The question is at which biaxial strain in the (001) plane the minimum direct gap of GeSnO4 (Cmmm) reaches 0.98 eV, within 0.01 eV. Calculations with PBEsol in VASP answer it. Runs are available only at -0.5, 0, +0.5 and +1 %.

Starting at 0 %, the calculation gives 0.93 eV.

This is below the target. A second run at -0.5 % is needed to see the trend. It gives 0.98 eV. This is within the tolerance of the target, so the search stops.